The question is which of 15 crystals of space group R3m that contain phosphorus has a shear modulus of 21.40 GPa, within 3.00 GPa. The shear modulus is calculated with PET-OMAD-S in UPET, one candidate at a time. The mean nearest-neighbour distance of each candidate is known from earlier calculations. The values are listed below.

```json
[
  {"candidate": "CaZrPN", "mean nearest-neighbour distance (Å)": 2.436},
  {"candidate": "GaBSbP", "mean nearest-neighbour distance (Å)": 2.131},
  {"candidate": "GaIn3As2P2", "mean nearest-neighbour distance (Å)": 2.509},
  {"candidate": "AlBSbP", "mean nearest-neighbour distance (Å)": 2.140},
  {"candidate": "In5SbAsP3", "mean nearest-neighbour distance (Å)": 2.586},
  {"candidate": "InBSbP", "mean nearest-neighbour distance (Å)": 2.182},
  {"candidate": "VWPC", "mean nearest-neighbour distance (Å)": 2.174},
  {"candidate": "B2PN", "mean nearest-neighbour distance (Å)": 1.680},
  {"candidate": "InBPN", "mean nearest-neighbour distance (Å)": 1.808},
  {"candidate": "In4Sb2AsP", "mean nearest-neighbour distance (Å)": 2.664},
  {"candidate": "Ga5AsP4", "mean nearest-neighbour distance (Å)": 2.361},
  {"candidate": "Al4InP5", "mean nearest-neighbour distance (Å)": 2.380},
  {"candidate": "AlBPN", "mean nearest-neighbour distance (Å)": 1.765},
  {"candidate": "Ga5As2PN2", "mean nearest-neighbour distance (Å)": 2.151},
  {"candidate": "Al7As5P2", "mean nearest-neighbour distance (Å)": 2.417}
]
```

Earlier results cover crystals of space group R3m that contain phosphorus. Within this group, the shear modulus is mostly lower when the mean nearest-neighbour distance is larger. This trend guides the next choice.

1. The search starts with Ga5AsP4. The calculated shear modulus is 43.53 GPa.
2. Too high. The next pick is GaIn3As2P2, whose mean nearest-neighbour distance is larger, at 2.509 Å. It gives 28.81 GPa.
3. Linear estimate: mean nearest-neighbour distance of about 2.584 Å. Nearest remaining candidate: In5SbAsP3, at 2.586 Å. Result: 25.05 GPa.
4. A straight line through the last two results puts the target at a mean nearest-neighbour distance of about 2.661 Å. Among those left, In4Sb2AsP comes nearest, at 2.664 Å. It gives 20.94 GPa.

This is the crystal looked for. The search concludes.